### FeP (Pnma): finding the biaxial strain in the (010) plane that gives the wanted volume per atom

The task: find the biaxial strain in the (010) plane at which FeP (Pnma) has a volume per atom of 11.155 Å³, within 0.020 Å³. We use PBEsol in VASP 6.6.1 for each run. Keep the available settings in mind. They are 0, +1, +2 and +3 %, and nothing in between.

The first try is at 0 %, and it gives 10.964 Å³.

With the value too low, we look to what we know: stretching a crystal usually gives it more volume. This points to +2 %, which gives 11.201 Å³.

The target is somewhere between the runs at 0 % and +2 %. We pick +1 % from that range. The result is 11.079 Å³.

The settings +1 % and +2 % are neighbours, and the target of 11.155 Å³ lies between their results. Neither result is within the tolerance, though. The closest is +2 %, with 11.201 Å³. A straight line between the two results reaches the target at about +1.6 %.